# Among crystals that contain lanthanum, a crystal with the wanted density of states near the Fermi level

Among 8 crystals that contain lanthanum, the aim is to find a crystal with a density of states near the Fermi level of 0.69 states/eV per atom, within 0.02 states/eV per atom. The calculations use PBE in SIESTA 5.4.2 and treat one candidate at a time. The calculations start from structures that had been relaxed beforehand with PBEsol. The table below gives the known mean atomic mass of each candidate.

| candidate | mean atomic mass (u) |
|---|---|
| LaNiBP (P4/nmm) | 59.85 |
| LaFeNi4 (P-6m2) | 71.59 |
| LaFeGe (P-62m) | 89.13 |
| LaCoCuSi2 (I-4m2) | 63.51 |
| LaMn2Si2 (I4/mmm) | 60.99 |
| La3Ag (P6_3/mmc) | 131.15 |
| LaMgBN (P4/nmm) | 47.01 |
| LaTi2SbO6 (Cm) | 45.24 |

The search is guided by earlier results for crystals that contain lanthanum, in which those with a higher mean atomic mass mostly also have a higher density of states near the Fermi level.

Starting with LaFeNi4, the calculation gives 0.94 states/eV per atom.

This is above the target, and LaMgBN is chosen next for its lower mean atomic mass of 47.01 u. It yields 0.33 states/eV per atom.

The last two results, joined by a straight line, point to a mean atomic mass of about 61.52 u. Running LaMn2Si2 (60.99 u), the nearest remaining, gives 0.58 states/eV per atom.

A straight line through the last two results puts the target at a mean atomic mass of about 67.14 u. Of the candidates left, LaCoCuSi2 comes nearest (63.51 u), and it gives 0.69 states/eV per atom.

This crystal is the one that was looked for, and the search ends after four runs.